### Setting the volume per atom of Al2NiRu (P4/mmm) by adjusting the biaxial strain in the (001) plane

The question here is at which biaxial strain in the (001) plane the volume per atom of Al2NiRu (P4/mmm) reaches 12.37 Å³, to within 0.02 Å³. We answer it with PBEsol calculations in VASP. Only the settings -3, -2, -1 and 0 % are available for runs.

A first calculation at 0 % yields 12.53 Å³. The value so far is too high. Since stretching a crystal usually gives it more volume, the next run moves to -2 %, which gives 12.23 Å³. On a straight line through the two most recent points, the target would be met at about -1.1 %. The closest available setting, -1 %, gives 12.38 Å³. The result lies within the tolerance, which ends the search after three runs.